The question for RbYCr2O6 (P4/mmm) is this: at which strain along [100] under uniaxial stress does its density of states at the Fermi level come to 0.505 states/eV per atom, within 0.009 states/eV per atom? Calculations with PBE in VASP will tell us. The only settings at which we can run the calculation are -3.6, -2.4, -1.2 and 0 %.

At 0 %, the first calculation gives a value of 0.325 states/eV per atom.
The first run was made at one end of the range of settings, and its value came out too low. Only settings on one side of it are left to try, so we turn next to -2.4 %, which gives 0.411 states/eV per atom.
Going on in the same direction, to -3.6 %, because the last step did not go far enough, we obtain 0.499 states/eV per atom.
That falls within the tolerance, so no further runs are needed, and the search is complete after three runs.